Which of the crystals of space group Fd-3m meets the minimum direct gap requirement

The task is to find which of 11 crystals of space group Fd-3m has a minimum direct gap of 3.6 eV, within 0.1 eV. We calculate the minimum direct gap one candidate at a time with PBE in CP2K. A prior r2SCAN relaxation fixes the structures used here. The mean atomic mass is known beforehand for each candidate:

\begin{tabular}{lr}
\hline
candidate & mean atomic mass (u) \\
\hline
Y2Zr2O7 & 43 \\
Y2Ti2O7 & 35 \\
Y2Si2O7 & 31 \\
Sn3N4 & 59 \\
Sn2Sb2O7 & 54 \\
Sn2Bi2O7 & 70 \\
Y2Hf2O7 & 59 \\
Y2Ge2O7 & 40 \\
GeO2 & 35 \\
TaAgO3 & 67 \\
TiO2 & 27 \\
\hline
\end{tabular}

Within crystals of space group Fd-3m, a higher mean atomic mass mostly means a smaller minimum direct gap, as earlier results show. This trend steers the selection.

First, Sn3N4 yields 0.6 eV. The value undershoots, so we select Y2Si2O7, whose mean atomic mass of 31 u is lower. This gives 5.1 eV. A linear estimate places the target at about 40 u in mean atomic mass, so we run Y2Ge2O7, whose mean atomic mass of 40 u is nearest. The result is 3.5 eV. That value meets the target, which identifies this crystal and ends the search.